We want to find the pressure at which Al3In3P2N4 (P3m1) has a volume per atom of 15.263 Å³, give or take 0.050 Å³. To do so, we run calculations with r2SCAN in VASP. It helps to keep in mind that the calculations cover just 0, 3, 6 and 9 GPa, and nothing beyond these settings.

The search opens at 3 GPa, with a result of 15.595 Å³.

It is known that pressure lowers the volume per atom. Because the result obtained so far is too high, the next run uses 9 GPa, and it yields 14.960 Å³.

Following a straight line through the latest two runs leads to roughly 6.1 GPa. At 6 GPa, the closest setting, the value is 15.261 Å³.

With this, the target of 15.263 Å³ is met within the tolerance, and no further runs are needed.